# The biaxial strain in the (100) plane at which Hf3SiO8 (Immm) reaches a target density

At which biaxial strain in the (100) plane does the density of Hf3SiO8 (Immm) come to 8.84 g/cm³, within 0.01 g/cm³? I answered this with calculations using PBEsol in VASP. Only -2.25, -1.5, -0.75 and 0 % can be used as settings.

The first run, at 0 %, gives 8.57 g/cm³.

I found the value to be too low. As stretching a crystal usually lowers its density, the next setting to try was -1.5 %, and it gave 8.75 g/cm³.

A straight line through the last two runs reaches the target at about -2.25 %. The nearest available setting is -2.25 %, which gives 8.84 g/cm³.

This is within the tolerance of the target, so I stopped the search here.

I summarize every run from this section in the following table, in the order in which it was made.

```
strain (%)  density (g/cm³)
0                      8.57
-1.5                   8.75
-2.25                  8.84
```